For Ta (bcc), the density should come to 16.252 g/cm³, within 0.020 g/cm³. Calculations with optB88-vdW in SIESTA determine the biaxial strain in the (001) plane needed. Calculations are available only at the following settings: 0, +1, +2 and +3 %.

We start at 0 % and obtain 16.572 g/cm³.

So far the result is too high. It is known that stretching a crystal usually lowers its density. The search therefore continues with +2 % and obtains 16.348 g/cm³.

From the last two runs, a linear estimate gives about +2.9 %. The closest available setting, +3 %, yields 16.258 g/cm³.

This lies within the tolerance of the target, so the search ends after three runs.